This section identifies a crystal among 8 films with (100) faces that contain selenium whose electron affinity equals 2.018 eV within 0.070 eV. Each candidate is calculated in turn with r2SCAN in the unnamed plane-wave code.

The table below gives the band gap of every candidate from earlier calculations.

| candidate | crystal structure | film | band gap (eV) |
|---|---|---|---|
| Cd2SeS(100) | P4/nmm | 4.0 Å | 1.215 |
| Mg2Zn2HgSe5(100) | I-4m2 | 8.3 Å | 1.734 |
| GaInAg2Se4(100) | I-4 | 15.0 Å | 0.670 |
| In2CuAgTe2Se2(100) | C2 | 12.2 Å | 0.893 |
| Zn4TeSe2S(100) | I-42m | 14.2 Å | 1.032 |
| Zn4CdTe4Se(100) | Imm2 | 6.4 Å | 2.053 |
| Mg2ZnCdSe4(100) | I-42m | 8.9 Å | 0.616 |
| Sr5TeSe4(100) | I4/m | 9.9 Å | 2.561 |

The choice of candidates follows a trend seen in earlier results for films with (100) faces that contain selenium. In these, a larger band gap usually comes with a smaller electron affinity.

1. Our first calculation, for Zn4CdTe4Se(100), gives 3.514 eV.
2. To bring the value down, we move to Sr5TeSe4(100), which has a larger band gap (2.561 eV). Its result is 2.029 eV.

With this result inside the tolerance, the search identifies this crystal and concludes after two runs.